# Which of the crystals that contain ytterbium has the wanted density

Which of 9 crystals that contain ytterbium has a density of 5.75 g/cm³, within 0.20 g/cm³? The density is calculated for one candidate at a time, with PBE in the unnamed plane-wave code. All candidates have a known mean atomic mass. The table gives these values.

```
candidate          mean atomic mass (u)
YbSe2 (fluorite)                  110.3
YbH3 (Imm2)                        44.0
Yb2Ti (I4/mmm)                    131.3
YbOs (CsCl type)                  181.6
YbBi (CsCl type)                  191.0
YbSi2 (fluorite)                   76.4
YbBi (P4mm)                       191.0
Yb2I (P6/mmm)                     157.7
Yb2Be2SiS2 (Immm)                  65.2
```

We choose candidates using a trend in earlier results for crystals that contain ytterbium. In these, the density is mostly higher when the mean atomic mass is higher.

For Yb2I, the first candidate, the calculated density is 6.58 g/cm³. This is too high, so the next candidate has a lower mean atomic mass: Yb2Ti, with 131.3 u. It gives 7.07 g/cm³. The result for Yb2Ti went the wrong way. The mean atomic mass is clearly not the only factor. The search goes on. Since the value is too high, we move to a lower mean atomic mass. The candidate is YbSi2 (76.4 u), which gives 5.65 g/cm³. This matches the target of 5.75 g/cm³. The search stops with this crystal.